Suppose we want a crystal with a maximum zone-centre phonon frequency without LO shift of 88.4 cm⁻¹, give or take 20.0 cm⁻¹, among 12 crystals that contain rubidium. We calculate the maximum zone-centre phonon frequency without LO shift of the candidates one by one with PBEsol, using Quantum ESPRESSO 7.5.

The following table gives, for each candidate, the volume per atom found in earlier calculations.

| candidate | structure | volume per atom (Å³) |
|---|---|---|
| Rb3Sb | Fm-3m | 41.66 |
| RbLiSe | P4/nmm | 25.74 |
| RbLaSe2 | R-3m | 33.00 |
| Rb2O | antifluorite | 24.94 |
| Rb2PtI6 | Fm-3m | 38.29 |
| RbCu4S3 | P4/mmm | 17.13 |
| Rb2HgO2 | I4/mmm | 23.95 |
| RbTaN2 | R-3m | 14.24 |
| RbAgCl2 | P-3m1 | 26.21 |
| Rb3VO8 | I-42m | 15.65 |
| Rb2O | rutile | 29.63 |
| RbTe | Pbam | 37.74 |

Among crystals that contain rubidium, earlier results show that the maximum zone-centre phonon frequency without LO shift is mostly lower when the volume per atom is larger. This guided which candidate we tried.

We start with RbTe. Its maximum zone-centre phonon frequency without LO shift is 155.7 cm⁻¹. That is too high. The next candidate should have a larger volume per atom, so we choose Rb3Sb, with 41.66 Å³, and obtain 82.1 cm⁻¹. So this is the crystal that was sought, and the search ends at this point.